**Search over strain along [0001] under uniaxial stress for a chosen volume per atom of MnS (R-3m)**

This search determined the strain along [0001] under uniaxial stress at which the volume per atom of MnS (R-3m) equalled 16.17 Å³ within 0.01 Å³, using WC in SIESTA 5.4.2. At no setting other than -0.8, 0, +0.8 and +1.6 % was a run possible.

The run at 0 % came first and gave 16.22 Å³. The result up to this point was too high. Because stretching a crystal usually gives it more volume, the setting was changed to -0.8 %. This gave 16.17 Å³. This met the tolerance, and the search stopped after two runs.